For TaNbO5 (Pmc2_1), which strain along [010] under uniaxial stress gives a volume per atom of 17.94 Å³, within 0.02 Å³? Each run is a PBE calculation in VASP 6.6.1. Only the following settings are available: -1.5, -0.75, 0, +0.75 and +1.5 %.

Start at 0 %. Result: 17.84 Å³. Because stretching a crystal usually gives it more volume and the current value is too low, the next setting to try is +1.5 %. This yields 18.03 Å³. A straight line through the last two runs reaches the target at about +0.79 %. The nearest available setting is +0.75 %. It gives 17.93 Å³. The value 17.93 Å³ at +0.75 % is within tolerance. The search ends after three runs.

For reference, all runs are shown below in order of execution.

```json
[
  {"strain (%)": 0, "volume per atom (Å³)": 17.84},
  {"strain (%)": 1.5, "volume per atom (Å³)": 18.03},
  {"strain (%)": 0.75, "volume per atom (Å³)": 17.93}
]
```